What share of In replaced by Al brings the lattice parameter a of InAgSe2 (I-42d) to 8.79 Å, within 0.01 Å? This was settled by calculations with PET-OMat-S, using UPET. No runs can be made at settings other than 0, 25, 50, 75 and 100 %.

A value of 8.66 Å was obtained from the first run, at 50 %.

Too low a value was obtained, and one run does not show which way to go. A second run at 75 % gave 8.59 Å.

By a linear estimate through the last two runs, about 4 % would be needed. At 0 %, the nearest setting available, 8.79 Å was obtained.

The tolerance is met by this value, so the search was concluded.